The question for SiGe (zinc blende) is at which pressure its volume per atom reaches 21.02 Å³, within 0.02 Å³. We answer it with Tersoff calculations in LAMMPS 22 Jul 2025. Runs exist for 0, 0.5, 1, 1.5 and 2 GPa and for no other settings, so the question has to be answered on this grid.

The search begins at 0 GPa, where the value is 21.27 Å³. Our current result is too high. We know from physics that pressure lowers the volume per atom. This points to 0.5 GPa as the next setting, and the calculation gives 21.15 Å³.

A linear estimate based on the last two runs places the target at roughly 1.04 GPa. At 1 GPa, the closest setting we can use, the result is 21.03 Å³. This is within the tolerance of the target, so the search ends here.